The aim is to find the strain along [0001] under uniaxial stress at which Te (P3_121) has a band gap of 0.369 eV, to within 0.020 eV. The runs use r2SCAN in VASP 6.6.1. The choice is limited to -1.2, 0, +1.2 and +2.4 %. Settings in between can't be run.

Run one is at +2.4 % and yields 0.263 eV. We started at the end of the range, and the result came out too low. That leaves settings on one side only. Next is 0 %, which gives 0.484 eV. A linear estimate from the last two points puts the target near +1.2 %. We run the closest available setting, +1.2 %, and get 0.373 eV. That is within the tolerance, so the search stops here.